Goal: find, among 16 crystals of space group P-6m2, a crystal whose volume per atom is within 0.8 Å³ of 12.5 Å³. The volume per atom of each candidate is calculated separately with PBE in VASP.

The mean atomic mass of each candidate, known beforehand, is listed here.

```
candidate  mean atomic mass (u)
CaGaAs                       62
LiH5                          2
Tl8H                        182
Fe4Si                        50
In2SiH2                      52
Be2SeO2                      26
B3C2                         11
LuHf4O                      151
Rh16H                        97
AlNi4                        52
Hf3Si2F                     102
NaLi2                        12
HoTeI                       140
BaCd3Se4                     99
Zr                           91
NbMo3Te8                    117
```

Within crystals of space group P-6m2, earlier results link a higher mean atomic mass to a larger volume per atom in most cases. Candidates are chosen with this in mind. For CaGaAs, the first candidate, the volume per atom comes out at 23.8 Å³. To bring the value down, LiH5 is chosen for its lower mean atomic mass of 2 u. It yields 5.0 Å³. A straight line through the last two results puts the target at a mean atomic mass of about 26 u. Of the remaining crystals, Be2SeO2 comes nearest (26 u) and gives 12.7 Å³. This is the crystal the search was looking for.